**Screening of crystals of four elements for a target elastic constant C33**

Among 11 crystals of four elements, a crystal with an elastic constant C33 of 47 GPa, within 8 GPa, was sought. The elastic constant C33 was calculated for one candidate at a time with PET-MAD-S 1.6 in UPET 0.3.1. Earlier calculations give the following values of the mean nearest-neighbour distance for the candidates.

| candidate | structure | mean nearest-neighbour distance (Å) |
|---|---|---|
| Al3Ga2As4P | I-4m2 | 2.44 |
| CsGeI2Cl | P4/mmm | 3.04 |
| TiAlMoC | P-3m1 | 2.27 |
| Sc2TaVO8 | I-4 | 1.87 |
| LaCuAsCl | R3m | 2.36 |
| CaScAgN2 | R3m | 2.23 |
| MgZnSnSe4 | I-4 | 2.49 |
| Ga3AgAs2Te2 | P-4m2 | 2.56 |
| Ca3Ag3AsP2 | P-62m | 2.79 |
| K2Cd2SbP | P3m1 | 2.91 |
| HfHgSbN | P3m1 | 2.28 |

For crystals of four elements, earlier results indicate that the elastic constant C33 tends to be lower when the mean nearest-neighbour distance is larger. This was used to select the next candidate.

First, HfHgSbN was calculated. The result is 96 GPa. Since the value exceeds the target, MgZnSnSe4 was taken next because of its larger mean nearest-neighbour distance of 2.49 Å. The result is 49 GPa. With this result within the tolerance, the search is complete. It required two runs.